### Locating a target volume per atom for Mo10Si3Ge3 (Fmm2) by varying the strain along [100] under uniaxial stress

At what strain along [100] under uniaxial stress does the volume per atom of Mo10Si3Ge3 (Fmm2) come to 14.73 Å³, within a tolerance of 0.01 Å³? This is settled by calculations at the PBE level in GPAW 26.7.0. Calculations are, however, available only at -2.4, -1.6, -0.8 and 0 %, so the answer must be drawn from these settings alone.

A first calculation at -2.4 % produces 14.61 Å³.

It is known that stretching a crystal usually gives it more volume. As the result obtained so far is too low, the search moves accordingly to -1.6 %, where the value is 14.67 Å³.

A straight line through the last two runs reaches the target at about -0.80 %. The nearest available setting is -0.8 %, which gives 14.73 Å³.

The target of 14.73 Å³ is thereby met to within the tolerance, and the search stops here.